## Finding the biaxial strain in the (0001) plane at which HfMoCN (P3m1) reaches a given density of states near the Fermi level

The task is to find the biaxial strain in the (0001) plane at which HfMoCN (P3m1) has a density of states near the Fermi level of 0.50 states/eV per atom, within 0.01 states/eV per atom, using PBE in FLEUR. Structural relaxation preceded these calculations and used PBEsol. Calculations are available only at the following settings: -1.5, 0, +1.5 and +3 %.

A first run is made at 0 %. It gives 0.36 states/eV per atom. This is too low, and one run does not show which way to go. A second run at +1.5 % gives 0.42 states/eV per atom.

A linear estimate from the last two runs points to about +3.5 %. The closest setting available is +3 %, which gives 0.50 states/eV per atom. The result meets the target of 0.50 states/eV per atom within the tolerance, so no further run is needed. The search took three runs.

The runs described above are listed below in the order in which they were made.

```
strain (%)  DOS within 0.2 eV of the Fermi level (states/eV per atom)
0                                                                0.36
1.5                                                              0.42
3                                                                0.50
```